Calculations with MACE-MPA-0 in MACE determine the share of Ge replaced by Si that brings the Debye temperature of Ge (diamond) to 427.8 K within 10.0 K. Only the settings 0, 25, 62.5, 87.5 and 100 % are available for runs.

First run at 0 % gives 333.6 K. Since the first run, at an extreme setting, fell short, the remaining candidates all lie on one side. 25 % gives 362.7 K.

A straight line through the last two results points to about 81 %. The nearest setting, 87.5 %, gives 505.9 K. A straight line through the last two runs reaches the target at about 53 %. The nearest available setting, 62.5 %, gives 425.2 K. The search is complete after four runs, as this result lies within tolerance.